# Crystals of space group P6_3/m with a desired density

Which of 15 crystals of space group P6_3/m has a density of 6.9 g/cm³, within 0.1 g/cm³? We calculate the density one candidate at a time with r2SCAN in the unnamed plane-wave code. For guidance, the mean atomic mass of each candidate is listed:

| candidate | mean atomic mass (u) |
|---|---|
| BaMo3Te3 | 115.4 |
| BaMo3Se3 | 94.6 |
| Si3As4 | 54.8 |
| Sr3GaN3 | 53.5 |
| Sn3N4 | 58.9 |
| Sc3Ru2 | 67.4 |
| Nb3Se4 | 84.9 |
| Lu3Ru2 | 145.4 |
| Sn3As4 | 93.7 |
| Sn3P4 | 68.6 |
| Si3P4 | 29.7 |
| Ba4Ta2O9 | 70.3 |
| Ge3N4 | 39.1 |
| Si3Sb4 | 81.6 |
| Nb3Te4 | 112.7 |

Guided by earlier results, in which crystals of space group P6_3/m with a higher mean atomic mass mostly show a higher density, the search proceeds accordingly. Ge3N4 is tried first, with a density of 5.3 g/cm³. The result falls short of the target. Next is Sc3Ru2, with a higher mean atomic mass of 67.4 u, which yields 5.7 g/cm³. The value is too low. Nb3Se4, with a higher mean atomic mass (84.9 u), gives 6.4 g/cm³. Joining the last two results by a straight line gives a mean atomic mass of about 97.4 u for the target. BaMo3Se3, with 94.6 u, is nearest and gives 6.9 g/cm³. This crystal is the one sought, and the search ends.